Here the target is a formation energy of −3.099 eV/atom, within 0.100 eV/atom. There are 9 crystals that contain barium to choose from. We work through them one at a time with rVV10 in the unnamed code. From earlier calculations we have the mean nearest-neighbour distance of all candidates. The table lists them.

```
candidate	structure	mean nearest-neighbour distance (Å)
BaAlSiH	P3m1	2.15
BaSrZrSnO6	F-43m	2.26
Ba3Ti2SnO9	Cmm2	2.13
BaSnO2	Cmc2_1	2.26
Ba2TiSnO6	P4/mmm	2.19
Ba3HfTi2O9	Cmm2	2.13
Ba2TaBiO6	Pmm2	2.15
Ba2Bi2Te5	P-3m1	3.30
BaSnO2	P4mm	2.37
```

In crystals that contain barium, mean nearest-neighbour distance and formation energy mostly move together. Those with a larger mean nearest-neighbour distance tend to have a higher formation energy. We choose with this in mind.

First up is BaSrZrSnO6, with a result of −2.959 eV/atom. A smaller mean nearest-neighbour distance should bring the value down. So we try Ba2TiSnO6, at 2.19 Å. The result is −2.859 eV/atom. Ba2TiSnO6 does not follow the rule of thumb. Its result is further from the target. Other things besides the mean nearest-neighbour distance matter, so we press on. A smaller mean nearest-neighbour distance should bring the value down. So we try Ba3Ti2SnO9, at 2.13 Å. The result is −3.030 eV/atom. This crystal meets the target of −3.099 eV/atom. The search is complete.